The task is to find the biaxial strain in the (0001) plane at which the in-plane stress of W2Mo2SeS7 (P3m1) reaches 2.761 GPa, within 0.600 GPa, using PBE+D3(BJ) calculations in VASP. Runs are possible at -2, -1, +1 and +2 % only, so the answer has to be one of these settings.

The first run, at -1 %, gives -2.954 GPa. The value so far is too low. Since more stretching needs more tensile stress, the next setting is +1 %, which gives 2.744 GPa. With 2.744 GPa at +1 %, the target is met after two runs.